## Which of the crystals that contain silver has the desired density?

The question is which of 11 crystals that contain silver has a density of 5.6 g/cm³, within 0.3 g/cm³. The density was calculated for one candidate at a time, with PBE in GPAW 26.7.0. The mean atomic mass of each candidate is already known and is listed below.

| candidate | structure | mean atomic mass (u) |
|---|---|---|
| In2Ag | P6/mmm | 113 |
| MgAg2SnS4 | I-4 | 61 |
| Ga2CuAgSe4 | I-4 | 78 |
| BaAg2Se2 | P-3m1 | 102 |
| CuAg2TeS3Cl | Cm | 67 |
| AgPb3 | Fm-3m | 182 |
| AgSbF4 | R-3m | 51 |
| LiMg2Ag | Heusler | 41 |
| AgRu | WC type | 104 |
| Mg3ScAg4 | Im-3m | 69 |
| AgW3 | Cmmm | 165 |

For crystals that contain silver, previous results indicate that the mean atomic mass and the density tend to rise together: where the mean atomic mass is higher, the density is mostly higher as well. This informs the order of candidates.

The calculation for In2Ag, the first candidate, gives 7.8 g/cm³. That is too high, so the next candidate should have a lower mean atomic mass: BaAg2Se2, at 102 u. It gave 6.2 g/cm³. The value is too high. Moving to a lower mean atomic mass, the next candidate was Ga2CuAgSe4, with 78 u, and it gave 5.4 g/cm³. This crystal is therefore the one that was sought.